Biaxial strain in the (0001) plane and the in-plane stress of Si6GeC5 (P31m)

For Si6GeC5 (P31m), the question is which biaxial strain in the (0001) plane gives an in-plane stress of 4.03 GPa within 0.90 GPa. Each run is a PBE calculation in GPAW 26.7.0. Calculations are available only at -2, -1, +1 and +2 %.

The search begins at +2 % with a result of 8.50 GPa. The value so far is too high. Since more stretching needs more tensile stress, the next run uses +1 %, which gives 4.44 GPa. With this run the target of 4.03 GPa is reached within the tolerance, after two runs in all.